Which of 9 crystals with the zinc-blende structure has an elastic constant C11 of 101.7 GPa, to within 8.0 GPa? I answer it with r2SCAN+rVV10 in VASP 6.6.1, one candidate after another. Here is the volume per atom for each candidate, as known from earlier calculations.

```
candidate,volume per atom (Å³)
GaSb,28.507
ZrC,16.403
BP,11.596
InAs,28.181
GaN,11.365
InBi,38.090
InP,25.474
InSb,34.757
InN,15.547
```

Earlier results for crystals with the zinc-blende structure show that those with a larger volume per atom mostly have a lower elastic constant C11, and I use that to guide the choice.

InAs goes first, at 84.1 GPa. That is too low, so I take a crystal with a smaller volume per atom next: InP, whose volume per atom is 25.474 Å³. It gives 99.8 GPa. It falls within the tolerance, so this crystal is the one, found after two runs.